Question: what strain along [100] under uniaxial stress gives Zn4Hg4Se3S5 (Cm) a mean nearest-neighbour distance of 2.4214 Å, within 0.0005 Å? Runs at several settings with Stillinger-Weber in LAMMPS 22 Jul 2025 answer it. Only the following settings can be run: 0, +1, +2 and +3 %.

We start at +2 % and obtain 2.4277 Å. Current value: too high. Because stretching a crystal usually moves its atoms apart, the search moves toward 0 %. Result: 2.4214 Å. The result falls within the tolerance. No further runs are needed.